## Finding the biaxial strain in the (001) plane at which RhSb3 (Im-3) reaches a target volume per atom

We look for the biaxial strain in the (001) plane at which RhSb3 (Im-3) has a volume per atom of 24.3 Å³. A difference of 0.1 Å³ is allowed. The runs use revTPSS in VASP. The available settings are -2.4, -1.2, 0, +1.2 and +2.4 %. Runs at any other setting are not possible.

The first run, at 0 %, gives 24.7 Å³. With the value too high, and knowing that stretching a crystal usually gives it more volume, we choose -2.4 %. This run gives 23.9 Å³. A straight line through the last two runs reaches the target at about -1.2 %. The nearest available setting is -1.2 %. It gives 24.3 Å³. It is within the tolerance. So three runs were enough to reach the target.

The runs are summed up in the table that follows. They appear in the order in which they were made.

```json
[
  {"strain (%)": 0, "volume per atom (Å³)": 24.7},
  {"strain (%)": -2.4, "volume per atom (Å³)": 23.9},
  {"strain (%)": -1.2, "volume per atom (Å³)": 24.3}
]
```